**Screening of crystals with the cubic Laves structure for a wanted transverse speed of sound**

To identify which of 8 crystals with the cubic Laves structure reaches a transverse speed of sound of 2.67 km/s, within 0.04 km/s, the candidates are calculated in turn with r2SCAN in VASP. The table below gives the mean atomic mass, which is known beforehand for each candidate.

| candidate | mean atomic mass (u) |
|---|---|
| V2W | 95 |
| YNi2 | 69 |
| CaPd2 | 84 |
| Au2Pb | 200 |
| NbW2 | 154 |
| ZrW2 | 153 |
| CaAl2 | 31 |
| LaAl2 | 64 |

Among crystals with the cubic Laves structure, a lower transverse speed of sound is mostly seen where the mean atomic mass is higher, according to earlier results. This guides the selection.

The first candidate is Au2Pb, for which a transverse speed of sound of 1.17 km/s is obtained. Too low a value is obtained, so the search moves to a lower mean atomic mass. For V2W, with 95 u, the result is 2.98 km/s. Since the target has been exceeded, ZrW2 is chosen for its higher mean atomic mass of 153 u, and it gives 2.62 km/s. The search was stopped after three runs. A mean atomic mass between 95 u and 153 u is indicated for the wanted crystal, but none of the remaining candidates lies in that interval. The nearest value, 2.62 km/s, was found for ZrW2.